The lattice parameter c of Li2NbBiO6 (P4/m) should come to 3.999 Å, within 0.009 Å. Calculations in SevenNet with SevenNet-0 show at which pressure this happens. Runs are possible only at 0, 4, 8 and 16 GPa.

The first try uses 0 GPa and yields 4.079 Å. Because pressure usually shortens the lattice parameters, a value that is too high calls for a step toward 4 GPa. That run yields 4.045 Å.

A linear estimate places the target at about 9.4 GPa. Since 8 GPa is the nearest available setting, the next run uses it and gives 4.016 Å. The change points the right way but falls short. We continue to 16 GPa and get 3.970 Å. No setting reaches 3.999 Å within the tolerance. 8 GPa and 16 GPa are neighbours, and their results bracket the target, but neither lies within the tolerance. The closest is 8 GPa, with 4.016 Å. A straight line between the two results reaches 3.999 Å at about 11.0 GPa.